**Ba3ZrTi2O9 (P4mm): finding the strain along [100] under uniaxial stress that gives a chosen band gap**

At what strain along [100] under uniaxial stress does the band gap of Ba3ZrTi2O9 (P4mm) reach 1.708 eV, within 0.006 eV? Calculations with PBEsol in VASP answer this question. Calculations can be run only at the settings 0, +1, +2 and +3 %.

A first calculation at 0 % gives 1.784 eV.

The opening run sat at one end of the range of settings. Its value is too high. This leaves only the settings on one side. The search continues with +2 %, which yields 1.709 eV. The result falls within the tolerance around the target. The search is complete after two runs.